Suppose a maximum gap near the Fermi level of 2.204 eV is required, within 0.080 eV. Which of 11 point defects in crystals that contain germanium provides it? We calculate candidates one at a time, using the unnamed plane-wave code with r2SCAN.

Before starting, we collect the distance to the site's neighbours of each candidate from earlier calculations in a table.

```
candidate	crystal structure	defect	mean distance to neighbours (Å)
GeTe	R3m	Ti-doped, cell of 32 atoms	2.9661
Ga4GeO8	C2/m	P-doped, cell of 39 atoms	2.2833
MgSc2GeO6	P2_1/c	N-doped, cell of 40 atoms	2.1193
Hf3Ge3N8	Imm2	C-doped, cell of 28 atoms	2.1559
MgCu2GeTe4	I-42m	12.5% As	2.4288
ZnCu2GeS4	I-42m	Ga-doped, cell of 40 atoms	2.2853
Si3Ge2	C2/m	In-doped, cell of 40 atoms	2.5538
ZnGeP2	I-42d	Si-doped, cell of 32 atoms	2.3802
Si3Ge5Sn2	C2	Al-doped, cell of 30 atoms	2.4715
GeO2	P3_121	Li-doped, cell of 27 atoms	1.8767
Si3Ge	R3m	8.33% Ga, +1% biaxial strain in the (0001) plane	2.3928
```

Earlier results for point defects in crystals that contain germanium show that those with a larger distance to the site's neighbours mostly have a smaller maximum gap near the Fermi level. This guides the choice of the next candidate.

1. To start, we take C-doped Hf3Ge3N8, which gives 0.598 eV.
2. Too low, then. Next is Li-doped GeO2, whose distance to the site's neighbours of 1.8767 Å is smaller, and it yields 2.236 eV.

This is the crystal we were looking for, so the search ends.